This search looks among 13 crystals of space group R3c for a minimum direct gap of 3.9 eV, within 0.1 eV, calculating one candidate at a time with LDA in GPAW. Structures used here come from an earlier relaxation with r2SCAN.

The mean atomic mass of each candidate is already known and is listed below.

| candidate | mean atomic mass (u) |
|---|---|
| AlGaO3 | 28.9 |
| NaNbO3 | 32.8 |
| Ag3AsSe3 | 90.8 |
| LiNbO3 | 29.6 |
| ZnGeO3 | 37.2 |
| CsGeF3 | 52.5 |
| Ag3AsS3 | 70.7 |
| Ag3AsO3 | 63.8 |
| Ag3BiS3 | 89.8 |
| BiFeO3 | 62.6 |
| YGaO3 | 41.3 |
| CsPbF3 | 79.4 |
| CsSnF3 | 61.7 |

For crystals of space group R3c, earlier results indicate that the minimum direct gap is mostly smaller where the mean atomic mass is higher, which informs the choice of candidate. For the first candidate, Ag3AsSe3, the result is 1.1 eV. Since the result is too low, YGaO3 is chosen for its lower mean atomic mass (41.3 u). It gives 3.9 eV. The search is complete, since this crystal's result is within the tolerance.